Among 8 crystals of three elements, we look for one whose transverse speed of sound equals 1.234 km/s, within 0.080 km/s, calculating one candidate after another with PET-OMat-S in UPET 0.3.1. Earlier calculations provide the following values of the mean nearest-neighbour distance for the candidates.

| candidate | structure | mean nearest-neighbour distance (Å) |
|---|---|---|
| VNiSi | half-Heusler | 2.368 |
| Fe6CoPt | Amm2 | 2.488 |
| GaAlN2 | Pmn2_1 | 1.914 |
| SiGe3Pb2 | Cm | 2.562 |
| Fe6CoPt | R-3m | 2.445 |
| Cu3SbTe4 | Pmm2 | 2.613 |
| InCuSe2 | Ima2 | 2.484 |
| TiTaN2 | P-3m1 | 2.183 |

The search draws on earlier results for crystals of three elements, which show that a larger mean nearest-neighbour distance mostly comes with a lower transverse speed of sound.

1. We start with InCuSe2, which gives 1.912 km/s.
2. Since the value is too high, the next choice is SiGe3Pb2, with a larger mean nearest-neighbour distance of 2.562 Å. The calculation returns 1.923 km/s.
3. For SiGe3Pb2, the rule of thumb fails: the result moves away from the target. The mean nearest-neighbour distance is therefore only a rough guide, and we keep searching. Since the value is too high, the next choice is Cu3SbTe4, with a larger mean nearest-neighbour distance of 2.613 Å. The calculation returns 1.236 km/s.

That identifies the crystal in question, which ends the search after three runs.